The aim is to find the biaxial strain in the (001) plane at which MoSi2 (I4/mmm) has a volume per atom of 13.799 Å³, to within 0.050 Å³. Calculations use PBEsol in VASP. Only the settings -2.4, -1.2, 0, +1.2 and +2.4 % can be computed, and the search is restricted to them.

A first run at 0 % yields 13.285 Å³. The current result is too low, and stretching a crystal usually gives it more volume. The search accordingly continues with +2.4 % and obtains 13.819 Å³. The result is close enough to 13.799 Å³, and no further runs are needed.